Calculations with PBE in VASP serve to locate the biaxial strain in the (100) plane at which ZrHfO4 (Pc) reaches a density of 8.02 g/cm³, within 0.01 g/cm³. Runs are possible at 0, +0.5, +1 and +1.5 % only, so the answer has to be one of these settings.

A first run is made at +1.5 % and gives 7.91 g/cm³.
The value so far is too low. Since stretching a crystal usually lowers its density, the next setting is +1 %, which gives 7.97 g/cm³.
From a linear estimate through the last two runs, the target lies near +0.58 %, so the next run is at +0.5 %, the closest setting available. It gives 8.03 g/cm³.
The run at +0.5 % gives 8.03 g/cm³, which meets the target of 8.02 g/cm³, after three runs in all.